This workflow looks for the pressure that brings the volume per atom of Ba2TiTaO6 (Fm-3m) to 12.996 Å³, with a tolerance of 0.020 Å³. The calculations use PET-OMAD-S in UPET 0.3.1. No run can be made at settings other than 0, 1.5, 3 and 4.5 GPa.

A first run is made at 0 GPa. It gives 13.098 Å³.

So far the value is too high. It is known that pressure lowers the volume per atom, and this points to 3 GPa as the next setting. The run there returns 12.874 Å³.

A linear estimate from the last two results places the target near 1.4 GPa. The next run is therefore at 1.5 GPa, the closest setting available, and it gives 12.983 Å³.

With this result inside the tolerance, the workflow stops, having used three runs in total.